Sought: a crystal among 11 crystals that contain germanium whose minimum direct gap is 2.243 eV, within 0.100 eV. The minimum direct gap is obtained with PBEsol in GPAW, for one candidate at a time.

For each candidate, the volume per atom had already been calculated. These values are collected in the table below.

```
candidate    structure  volume per atom (Å³)
Si6GeSn            R3m                 21.96
Ge5Te4S             Cm                 24.65
Rb2GeF6          Fm-3m                 17.16
GeSnO4            Pnc2                 10.57
CsNaGeCl6        F-43m                 29.31
Si5Ge2              Cm                 20.86
Tl2Ge2I3Br3         Cm                 37.26
MgGe2SnO7           C2                 12.31
HfSiGeSnO8        Pmmm                 10.69
HfSiGe2O8         Immm                  9.94
Si3Ge2Sn          P3m1                 23.14
```

Earlier results for crystals that contain germanium show that those with a larger volume per atom mostly have a smaller minimum direct gap. This was used to guide the choice of candidates.

For the first candidate, HfSiGeSnO8, a value of 1.367 eV is found. With the result too low, HfSiGe2O8 is taken next, as its volume per atom of 9.94 Å³ is smaller. It gives 2.215 eV. The target 2.243 eV is thereby met, so this crystal was taken as the one looked for.